At which biaxial strain in the (001) plane does the mean nearest-neighbour distance of LiC (Immm) come to 1.7306 Å, to within 0.0010 Å? Calculations with PBEsol in ABINIT are used to answer this. Calculations are available only at the following settings: -0.8, 0, +0.8 and +1.6 %.

Starting at 0 %, the value obtained is 1.7193 Å. So far the result is too low. It is known that stretching a crystal usually moves its atoms apart. The search therefore moves to +1.6 %, which yields 1.7337 Å. Between 0 % and +1.6 % the value passes through the target, so a run at +0.8 % is made in that interval. It returns 1.7264 Å. The target of 1.7306 Å is not reached within the tolerance at any available setting. It falls between the values obtained at +0.8 % and +1.6 %, which are neighbours in the list of settings. The setting +1.6 % gives the nearest value, 1.7337 Å, and linear interpolation suggests about +1.26 % for the target.